## A worked search: ionisation energy across films that contain silicon

The task is to find which of 13 films that contain silicon has an ionisation energy of 8.287 eV, within 0.200 eV. We shall calculate the ionisation energy with RPBE in GPAW 26.7.0, taking one candidate after another. Before these calculations, the crystal structures were relaxed with a different method, PBEsol.

Before we begin, it helps to look at the band gap of each candidate, known from earlier calculations.

| candidate | crystal structure | film | band gap (eV) |
|---|---|---|---|
| Si3Sn(010) | Fmm2 | 9.6 Å, H-capped | 0.914 |
| Si2Sn(100) | I4_1/amd | 8.2 Å, H-capped | 0.819 |
| SiC2(11-20) | P-3m1 | 4.4 Å | 0.187 |
| SiC(10-10) | wurtzite | 8.0 Å, H-capped | 2.998 |
| SnSiO4(100) | I-4 | 10.5 Å | 2.715 |
| SnGeSiC(11-20) | P3m1 | 3.7 Å | 0.791 |
| SiO2(100) | Pna2_1 | 5.1 Å | 5.759 |
| TaSi3C4(11-20) | P3m1 | 6.3 Å | 0.463 |
| TiSiO4(001) | P2_1 | 4.8 Å | 0.871 |
| Mg2Si(110) | antifluorite | 4.5 Å | 0.602 |
| TiSiC2(11-20) | P3m1 | 4.9 Å | 0.461 |
| NaAlSi(100) | P4/nmm | 4.1 Å | 0.424 |
| Si5Ge2C3(100) | C2 | 11.4 Å | 0.321 |

A helpful pattern from earlier results on films that contain silicon is that a larger band gap usually comes with a higher ionisation energy. We follow it when choosing.

Our first calculation is for Si5Ge2C3(100), and it gives 4.351 eV.

We are below the target, so we go to SiC(10-10), whose band gap is larger at 2.998 eV. This gives 4.929 eV.

The result is below the target, so the next candidate should have a larger band gap. We choose SiO2(100), with 5.759 eV, and get 8.257 eV.

This lies within the tolerance, so we have found our crystal after three runs.